The question here is which of 9 crystals of space group Cm reaches a band gap of 0.633 eV, give or take 0.070 eV. We calculated the band gap one candidate at a time, using r2SCAN in VASP 6.6.1. Before these calculations, the crystal structures had been relaxed with PBE.

To guide the search, the table shows the known mean atomic mass of each candidate.

```
candidate    mean atomic mass (u)
TaNb2VC2                       74
MgMnSO                         32
ZrNb2MoN4                      54
Al3GaIn2N6                     39
Cs4Sb3As2P                    108
Al3GaIn2P6                     47
Al3GaIn2As6                    69
AlGa5Sb3P3                     69
Sc2Ge2Te5                      97
```

For crystals of space group Cm, a higher mean atomic mass usually goes along with a smaller band gap, based on earlier results. This helped us choose the next candidate.

We started with Al3GaIn2P6, which gives 1.757 eV.

The result is too high. Sc2Ge2Te5, with a mean atomic mass of 97 u, is a candidate with a higher mean atomic mass, and it gives 0.897 eV.

This is higher than we want, so we went to Cs4Sb3As2P, whose mean atomic mass of 108 u is higher. We get 0.635 eV.

That is close enough, so this is the one.